# Mean nearest-neighbour distance across crystals of three elements: a targeted search

Aim: to find which of 12 crystals of three elements has a mean nearest-neighbour distance of 3.02 Å, within 0.03 Å. The mean nearest-neighbour distance is calculated with PBE in VASP, one candidate at a time. Below is the known mean atomic mass of every candidate.

```
candidate  structure  mean atomic mass (u)
ZrNbAg2         Amm2                 99.97
ZrTiSi4         Amm2                 41.91
Ce3GaBr3       Pm-3m                104.26
Ti2PN         P4/mmm                 35.18
MgCd5S6           Cm                 64.89
Li2HfO3         C2/c                 40.06
TaVO5             Cm                 44.56
CaIrS3          Cmcm                 65.70
SiGeSn3          R3m                 91.37
SrAl2In2        Imm2                 74.24
Co2Cu2Ag         R3m                 70.57
SrZn2P2        P-3m1                 56.07
```

The choice is guided by earlier results for crystals of three elements: in most of them, a higher mean atomic mass is accompanied by a larger mean nearest-neighbour distance.

The calculation of Li2HfO3, as first candidate, yields 2.07 Å. Since the value lies below the target, Ce3GaBr3 is chosen for its higher mean atomic mass of 104.26 u. Its result is 3.01 Å. This is the crystal that was sought, and the search ends.